Sought: the strain along [001] under uniaxial stress that gives Fe2Co2Ni3Pt (P4mm) a mean nearest-neighbour distance of 2.501 Å ± 0.001 Å. Method: PBE. Program: the unnamed code. Calculations are available only at -3, -2, -1 and 0 %.

Starting at 0 %, the value obtained is 2.506 Å. The result is too high. The next setting, -2 %, was taken on the side indicated by the fact that stretching a crystal usually moves its atoms apart. It gave 2.495 Å. By a linear estimate from the two latest runs, the target lies at about -0.9 %. The run is made at -1 %, the nearest possible setting, and gives 2.501 Å. This meets the target within the tolerance. No further runs were made.